Among 8 crystals of space group Fm-3m, one with a Debye temperature of 348 K is sought. The tolerance is 6 K. Candidates are calculated one after another with r2SCAN in GPAW. Previous calculations provide the mean nearest-neighbour distance of all candidates. The table below lists them.

| candidate | mean nearest-neighbour distance (Å) |
|---|---|
| LiAg7 | 2.8876 |
| Rb2PbCl6 | 2.7775 |
| TaFe3 | 2.5704 |
| Zn6Mo | 2.6955 |
| LiPd7 | 2.7500 |
| Cs2NaInCl6 | 2.7905 |
| K2PtCl6 | 2.5763 |
| Li6MnCl8 | 2.5520 |

Within crystals of space group Fm-3m, the Debye temperature is mostly lower where the mean nearest-neighbour distance is larger. This rule from earlier results directs the search. Li6MnCl8 is calculated first. It gives 372 K. The target is lower than this. A larger mean nearest-neighbour distance is needed. TaFe3, with 2.5704 Å, yields 350 K. This value is close enough to the target. No further crystal is checked.